## Screening of crystals that contain nitrogen for a specified minimum direct gap

Among 9 crystals that contain nitrogen, the crystal with a minimum direct gap of 3.1 eV, within 0.1 eV, was searched for by calculating candidates individually with LAK in VASP. The mean atomic mass of every candidate is known in advance and is given in the following table.

| candidate | mean atomic mass (u) |
|---|---|
| GaAlN2 (P-6m2) | 31 |
| YSc2N3 (C2/m) | 37 |
| AlGa5N6 (P3m1) | 38 |
| InN (rock salt) | 64 |
| Mg2PN3 (Cmc2_1) | 20 |
| TiGeN2O (Cc) | 33 |
| ZnGa2SnN4 (Pm) | 47 |
| Ga3AlN4 (Cm) | 37 |
| ScGaInN3 (P3m1) | 45 |

Earlier data for crystals that contain nitrogen suggest that the mean atomic mass and the minimum direct gap vary in opposite directions: where the mean atomic mass is higher, the minimum direct gap is mostly smaller. The choice of candidates followed this pattern.

The first candidate, Mg2PN3, gave a minimum direct gap of 5.4 eV. Since the value was too high, AlGa5N6 was calculated next, its mean atomic mass of 38 u being higher. The result was 2.6 eV. The result lies below the target. The next candidate, TiGeN2O, has a lower mean atomic mass (33 u) and gave 3.1 eV. As the value lies within the tolerance, this is the crystal sought, found after three runs.